Search among crystals of space group I-4 for a given effective hole mass

Calculations with LDA in GPAW, one candidate at a time, look for an effective hole mass of 1.02 mₑ within 0.03 mₑ among 9 crystals of space group I-4.

Known band gaps of the candidates, taken from earlier calculations, are listed below.

<table>
<tr><th>candidate</th><th>band gap (eV)</th></tr>
<tr><td>Ga2CdSe4</td><td>1.3</td></tr>
<tr><td>ZnAlBS4</td><td>2.8</td></tr>
<tr><td>Al2CdTe4</td><td>1.6</td></tr>
<tr><td>Ga2HgSe4</td><td>0.9</td></tr>
<tr><td>ZnCdSi2As4</td><td>0.9</td></tr>
<tr><td>In2CdTe4</td><td>0.8</td></tr>
<tr><td>Al2CuAgS4</td><td>1.7</td></tr>
<tr><td>Ga2CdTe4</td><td>1.0</td></tr>
<tr><td>HfHg2Se4</td><td>1.0</td></tr>
</table>

Earlier results for crystals of space group I-4 show that a larger band gap mostly goes with a larger effective hole mass. This guides the choice of candidates. For Al2CuAgS4, the first candidate, effective hole mass is 0.70 mₑ. Since the result falls short, the next pick has a larger band gap: ZnAlBS4 at 2.8 eV, yielding 1.03 mₑ. This crystal is the one looked for, and the search ends here.